Finding the biaxial strain in the (100) plane that gives Co4NiRh2 (Imm2) a chosen density

For Co4NiRh2 (Imm2), the density is to reach 10.21 g/cm³, within 0.02 g/cm³. The biaxial strain in the (100) plane needed for this is found with PBE calculations in the unnamed plane-wave code. The available runs are limited to -2.4, -1.6, -0.8 and 0 %.

The first setting is 0 %. It gives 9.91 g/cm³.

So far the value is too low. It is known that stretching a crystal usually lowers its density. The search therefore moves to −0.8 %, which gives 10.01 g/cm³.

By a linear estimate from the last two runs, the target lies at about −2.40 %. The next run is at −2.4 %, the closest setting. It gives 10.21 g/cm³.

The result is close enough to the target. The search took three runs.